### A search among crystals that contain cobalt for a given density: progress report

Using MACE-MPA-0 in MACE 0.3.16, we calculate the density of 13 crystals that contain cobalt one at a time until we find one at 7.76 g/cm³, within 0.20 g/cm³.

The following table lists the mean atomic mass of each candidate, known before the search.

| candidate | mean atomic mass (u) |
|---|---|
| FeCoNi2B4 (Pm) | 34.4 |
| CoCu (P4/mmm) | 61.2 |
| TiCo2SnO6 (R3) | 38.0 |
| Co2Ni2PtSi10 (R3m) | 47.4 |
| NbCo3 (P6_3/mmc) | 67.4 |
| CoPtMo6 (Pm-3) | 103.7 |
| CoIrSi4 (P4/mmm) | 60.6 |
| Co4SiGe3 (Cm) | 60.2 |
| Cr2AlCo (F-43m) | 47.5 |
| CoRuSn2 (P6/mmm) | 99.4 |
| MnCoSb (half-Heusler) | 78.5 |
| K3CoF6 (Fm-3m) | 29.0 |
| Co3Ru2Mo (P3m1) | 79.1 |

For crystals that contain cobalt, previous results suggest that the mean atomic mass and the density tend to rise together: a higher mean atomic mass mostly means a higher density. The search makes use of this.

The search begins with CoRuSn2, with a density of 8.93 g/cm³. The result is above the target, which points to a crystal with a lower mean atomic mass. Next is Co3Ru2Mo (79.1 u), giving 10.23 g/cm³. Against the rule of thumb, Co3Ru2Mo takes us further from the target. Clearly the mean atomic mass is not the only factor. Since the value is too high, we picked Cr2AlCo, which has a lower mean atomic mass of 47.5 u. The result is 6.62 g/cm³. A linear estimate from the two most recent results gives a mean atomic mass of about 57.5 u. The nearest remaining crystal is Co4SiGe3, with 60.2 u, and it gives 7.73 g/cm³. The result lies close enough to 7.76 g/cm³, which makes this crystal the one we wanted. The search ended after four runs.